# Searching crystals that contain lutetium for a chosen phonon-limited resistivity at 300 K

The task is to pick from 8 crystals that contain lutetium the one whose phonon-limited resistivity at 300 K is 19 μΩ cm, to within 1 μΩ cm. Each candidate in turn is calculated with PBEsol, using the unnamed code. We already know the Drude plasma energies from earlier calculations. They are:

```
candidate  structure  Drude plasma energy (eV)
Lu2Y2O        P4/mmm                      3.54
Lu4O           Pm-3m                      3.96
Lu3Sb2S        P-3m1                      3.57
LuNi2B2C      I4/mmm                      4.68
LuAu       CsCl type                      5.91
LuB2          P6/mmm                      5.91
LuRu2Si2      I4/mmm                      4.73
LuRh3B         Pm-3m                      3.80
```

Earlier results for crystals that contain lutetium link the two properties: a higher Drude plasma energy usually means a lower phonon-limited resistivity at 300 K. We use this to choose.

The first candidate is LuNi2B2C. Its phonon-limited resistivity at 300 K comes out as 39 μΩ cm.

We need to come down, so we choose LuAu, whose Drude plasma energy is higher, at 5.91 eV. This gives 19 μΩ cm.

So this crystal is the one. The search took two runs.